In this example we search 11 crystals of space group P3m1 for a density of states near the Fermi level of 0.34 states/eV per atom, allowing 0.01 states/eV per atom, and we calculate the density of states near the Fermi level of one candidate at a time with LDA in ABINIT. The geometries entering these calculations come from a prior relaxation with rev-vdW-DF2.

The table below lists the mean atomic mass of every candidate, which is known in advance.

```json
[
  {"candidate": "AlTlPN", "mean atomic mass (u)": 69.09},
  {"candidate": "CuGeSb2S5", "mean atomic mass (u)": 60.00},
  {"candidate": "GaBPN", "mean atomic mass (u)": 31.38},
  {"candidate": "GaInSbCl", "mean atomic mass (u)": 85.44},
  {"candidate": "VMoTe3Se", "mean atomic mass (u)": 101.44},
  {"candidate": "AlBPN", "mean atomic mass (u)": 20.69},
  {"candidate": "SiC", "mean atomic mass (u)": 20.05},
  {"candidate": "PtMoTe3Se", "mean atomic mass (u)": 125.47},
  {"candidate": "InBSbN", "mean atomic mass (u)": 65.35},
  {"candidate": "AlSbPN", "mean atomic mass (u)": 48.43},
  {"candidate": "GaGe2SbTe5", "mean atomic mass (u)": 108.30}
]
```

Our choice is guided by earlier results for crystals of space group P3m1, in which a higher mean atomic mass mostly went along with a higher density of states near the Fermi level.

1. We start with AlTlPN, whose density of states near the Fermi level comes out as 0.48 states/eV per atom.
2. Since the result is too high, GaBPN comes next. Its mean atomic mass of 31.38 u is lower. The calculation gives 0.16 states/eV per atom.
3. If we draw a straight line through the last two results, the target falls at a mean atomic mass of roughly 52.59 u. The closest remaining candidate is AlSbPN, at 48.43 u, which yields 0.16 states/eV per atom.
4. As the last result is too low, we pick InBSbN, whose mean atomic mass of 65.35 u is higher, and find 0.31 states/eV per atom.

So the search comes to an end without finding the crystal. If the guiding rule holds, its mean atomic mass ought to lie between 65.35 u and 69.09 u, and the results gathered so far agree with that, but no candidate we have not yet tried has a mean atomic mass in this range. The closest value we obtained was 0.31 states/eV per atom, for InBSbN.